The target is a minimum optical phonon frequency of 48.3 cm⁻¹, with a tolerance of 4.0 cm⁻¹. There are 14 crystals that contain aluminium to choose from. Each minimum optical phonon frequency comes from a PBEsol calculation in the unnamed code. For reference, the table gives the bulk modulus of all candidates. The numbers are from earlier calculations.

```
candidate    structure  bulk modulus (GPa)
Al4Bi3Sb          I4mm               27.53
Al3P2N          Cmc2_1              114.22
TiAl2Rh         P4/mmm              156.92
SrAl2Ga2         P-3m1               48.08
Al3CoNiCu         Amm2              148.16
NbAl5Co4        P4/mmm              182.66
Al2In4Sb3P3         Cm               56.62
AlGa3PN3            Cm              147.81
Al2Ga4As3P3         Pm               77.64
AlIn5Sb3As3       P3m1               49.48
Ti4Al3CoCu8     P4/mmm              144.08
AlGa4InAs6          Cm               67.08
AlGa2Sb2As      C222_1               57.50
Al4Sb3As         P-43m               57.41
```

Among crystals that contain aluminium, a higher bulk modulus usually goes with a higher minimum optical phonon frequency. The search uses this to pick the next candidate. First, Al4Sb3As is calculated. It gives 64.8 cm⁻¹. The value is too high. The next crystal, Al4Bi3Sb, has a lower bulk modulus of 27.53 GPa. The result is 46.2 cm⁻¹. Al4Bi3Sb gives 46.2 cm⁻¹, which meets the target.